This section asks which share of P replaced by As gives ZrP2S6 (P4_2/m) an electronic permittivity of 5.65, within 0.03. Each run is an r2SCAN calculation in the unnamed code. Runs are only possible at the following settings: 0, 25, 50, 75 and 100 %.

The first run, at 75 %, gives 6.08. This is too high, and a single run does not show which way to go, so a second run follows at 50 %. It gives 5.88. From a linear estimate based on the last two runs, the target lies at about 21 %. Running at 25 %, the nearest available setting, yields 5.77. The last step went the right way but not far enough, so we continue to 0 %. It gives 5.65. Since this lies within the tolerance, no further runs are needed.